### Which of the crystals that contain mercury has the density we want

Let's search 10 crystals that contain mercury for one whose density comes to 5.799 g/cm³, within 0.100 g/cm³, calculating one candidate at a time with PBEsol in the unnamed code.

Here is the mean atomic mass of each candidate, which is already known:

| candidate | mean atomic mass (u) |
|---|---|
| Hg5Se4S (R3m) | 135 |
| Al3Hg (P-6m2) | 70 |
| MgHgSe2 (I-42d) | 96 |
| HgPbSeS (Pmm2) | 130 |
| ZnCd3HgTe5 (Cm) | 124 |
| Hg2SnPb (Cmmm) | 182 |
| HgCdTe2 (P-4m2) | 142 |
| AlAgHg2Te4 (I-42m) | 131 |
| Ba2FeHgS4 (P4/mmm) | 82 |
| Mg3Zn2HgO6 (P3m1) | 42 |

So for crystals that contain mercury, earlier results say the mean atomic mass and the density mostly rise together. A higher mean atomic mass tends to mean a higher density, and we pick on that basis.

First up is AlAgHg2Te4, at 6.766 g/cm³. That is too high, so a crystal with a lower mean atomic mass comes next: MgHgSe2, with a mean atomic mass of 96 u. It gives 5.796 g/cm³. So this is the crystal we were looking for.